Locating a crystal with a given ionisation energy among films that contain selenium

Which of 11 films that contain selenium has an ionisation energy of 4.71 eV, to within 0.06 eV? We calculate the ionisation energy with PBE in VASP, one candidate at a time. We already have the band gap for each candidate from previous calculations:

```
candidate          crystal structure                    film  band gap (eV)
Zn5TeSe2S2(11-20)                R3m                   8.1 Å           1.83
Mg3HgSeS3(11-20)                P3m1                   8.3 Å           2.03
BeCdTeSe(11-20)                 P3m1                  12.5 Å           1.56
Pd2TeSe3(100)                   P2_1                   6.1 Å           0.75
Ge4Se5S3(100)                     C2                  10.2 Å           1.32
MgZn2SeS2(100)                 I-4m2                   8.0 Å           2.30
Mg3Si3Se2O7(001)                   –  7 Å, Se at the surface           1.03
Zn5Se2S3(11-20)                  R3m                   3.9 Å           2.78
Pb4TeSeS2(11-20)                 R3m                   8.8 Å           1.27
La2Se2S(11-20)                 P-6m2                   4.6 Å           1.16
Na2Se(110)              antifluorite                  14.5 Å           1.94
```

We choose with a rule drawn from earlier results for films that contain selenium: a larger band gap mostly means a higher ionisation energy.

For the first candidate, La2Se2S(11-20), the calculation gives 4.62 eV. The value is below the target, so we turn to a crystal with a larger band gap. For Pb4TeSeS2(11-20), at 1.27 eV, the result is 4.73 eV. So this crystal is the answer, matching 4.71 eV closely enough.